# Finding the pressure that gives BAsO4 (I-4) its wanted Young's modulus

At which pressure does the Young's modulus of BAsO4 (I-4) reach 102 GPa, within 1 GPa? Calculations with PBEsol in Quantum ESPRESSO 7.5 answer this. Only the settings 0, 3, 6 and 9 GPa are available for a run, and the search stays within them.

The search begins at 9 GPa, which gives 113 GPa.

The search starts at the end of the available range, but the value there is too high. As a result, every remaining candidate lies on one side, and 6 GPa comes next. It yields 107 GPa.

A linear estimate gives about 3.5 GPa. Since 3 GPa is the nearest available setting, we run it and get 102 GPa.

That is close enough to the target of 102 GPa, and the search ends here.